## The strain along [110] under uniaxial stress at which YPdBi (half-Heusler) reaches the wanted mean nearest-neighbour distance

In this part we want to find the strain along [110] under uniaxial stress at which the mean nearest-neighbour distance of YPdBi (half-Heusler) reaches 2.897 Å, within 0.001 Å. To answer this we ran calculations with PBE in GPAW. The runs were limited to 0, +1, +2 and +3 %, so no other settings were available to us.

The run at 0 % comes out at 2.910 Å. The value from the first run, at the extreme setting, was too high. With only one direction left to go, we moved on to +1 %. This run gave 2.906 Å. The linear estimate from the last two runs is about +3.3 %. We used +3 %, the nearest available setting, which gives 2.897 Å. That is within the tolerance, so the search stops here.